# Share of Sn replaced by Ga and the lattice parameter b of SiSn (Cm)

For SiSn (Cm), which share of Sn replaced by Ga gives a lattice parameter b of 4.223 Å within 0.009 Å? Calculations with PET-OMat-S in UPET decide. Given: calculations can be carried out at 0, 6.25, 12.5 and 25 % and at no intermediate or further setting.

Run 1 (25 %): 4.101 Å.
Since the first run already sat at an end of the range and came out too low, every remaining candidate lies on one side of it. Next: 6.25 %. Result: 4.229 Å.
The target is 4.223 Å, and this result is within the tolerance. Total: two runs.